We seek the biaxial strain in the (0001) plane for which the calculated density of CdH2O2 (P-3m1) equals 4.76 g/cm³ within 0.01 g/cm³. All runs use MACE-MPA-0+D3(BJ) in MACE. Calculations are available only at the following settings: -1, -0.5, 0, +0.5 and +1 %.

A first calculation at 0 % gives 4.81 g/cm³. The current value is too high, and stretching a crystal usually lowers its density. Accordingly, +1 % is chosen next. It gives 4.76 g/cm³. The result lies within the tolerance of the target value, and the search stops after two runs.